# A survey of crystals that contain arsenic for a prescribed density

To find a crystal with a density of 4.594 g/cm³, within 0.070 g/cm³, among 9 crystals that contain arsenic, the candidates are calculated successively with SevenNet-l3i5 in SevenNet 0.13.0. Each candidate is listed below with its mean atomic mass, which does not need to be calculated.

| candidate | structure | mean atomic mass (u) |
|---|---|---|
| GaIn2As3 | P3m1 | 87.35 |
| Ga2AsP | P3m1 | 61.34 |
| TaAs | I4_1md | 127.94 |
| VCuAsO6 | Cc | 31.71 |
| In3SbAs2 | Imm2 | 102.68 |
| ScAsO4 | I4_1/amd | 30.65 |
| Ga3InAs2P2 | Cm | 66.97 |
| In2SbAs | P3m1 | 106.58 |
| SbAs | C2/m | 98.34 |

Previous results for crystals that contain arsenic indicate that the density is mostly higher where the mean atomic mass is higher. This relation informs the selection.

TaAs is calculated first and gives 12.022 g/cm³. Being too high, this value points to a crystal with a lower mean atomic mass. VCuAsO6, with 31.71 u, is calculated next and gives 3.884 g/cm³. The result lies below the target. A candidate with a higher mean atomic mass is therefore selected, namely Ga2AsP, at 61.34 u, and its calculation yields 4.598 g/cm³. This identifies the crystal sought, and the search concludes after three runs.